### Screening of crystals that contain caesium for a target effective hole mass

This section searches 11 crystals that contain caesium for an effective hole mass of 5.49 mₑ within 0.03 mₑ, calculating one candidate at a time with SCAN in VASP 6.6.1. Earlier calculations provide the minimum direct gap for all candidates. These values are collected below.

```
candidate,structure,minimum direct gap (eV)
CsAu3Te2,P-3m1,2.332
Cs2AgBiCl6,Fm-3m,3.005
CsGeBr3,cubic perovskite,0.625
CsGeI3,cubic perovskite,0.480
Cs2AgBiBr6,Fm-3m,2.513
CsGeCl3,cubic perovskite,0.957
CsGaF4,I-4m2,6.466
CsPbBr3,cubic perovskite,1.899
CsPbI2Br,P4/mmm,1.580
CsLuCdS3,Cmcm,3.230
CsGeI2Br,P4/mmm,0.516
```

The selection relies on a trend found earlier for crystals that contain caesium: a larger minimum direct gap mostly accompanies a larger effective hole mass. The first calculation, for CsAu3Te2, yields an effective hole mass of 0.72 mₑ. Being below the target, the result points to a crystal with a larger minimum direct gap. For CsLuCdS3, with 3.230 eV, the calculation gives 0.74 mₑ. Too low a result calls for a larger minimum direct gap. The candidate CsGaF4, at 6.466 eV, gives 5.49 mₑ. Since this crystal matches the target of 5.49 mₑ, the search concludes with it.